Of 10 crystals that contain scandium, the one whose band gap equals 1.11 eV to within 0.10 eV is to be identified. Calculations are done singly, with PBEsol using the unnamed code. The table below lists the volume per atom of the candidates, taken from previous calculations.

```
candidate    structure  volume per atom (Å³)
Sc2O3           Pna2_1                12.151
Sc4GaPt3          R-3m                17.596
Sc2O3            P-3m1                10.806
ScAlInAs3         Imm2                26.188
Sc3Al2GaN6        C2/m                10.082
ScZnAu            Cmcm                17.556
Y3ScCu4          Im-3m                19.205
ScIn3N4          P-43m                15.140
Sc3AlGa4O12         P1                11.261
ScZn2Au        Heusler                15.747
```

The choice is guided by a trend seen in earlier results for crystals that contain scandium: where the volume per atom is larger, the band gap is mostly smaller.

First, Sc2O3 (Pna2_1) was calculated, giving 4.22 eV.

Too high. Following the rule of thumb, Y3ScCu4 was chosen next for its larger volume per atom of 19.205 Å³, and it gave 0.00 eV.

A linear estimate from the last two results placed the target at a volume per atom of about 17.350 Å³. The nearest candidate left was ScZnAu (17.556 Å³), which gave 0.00 eV.

As the value is too low, the search moved to a smaller volume per atom, choosing ScIn3N4 (15.140 Å³). The calculation gave 1.12 eV.

This identifies the crystal in question, and no further candidates were examined.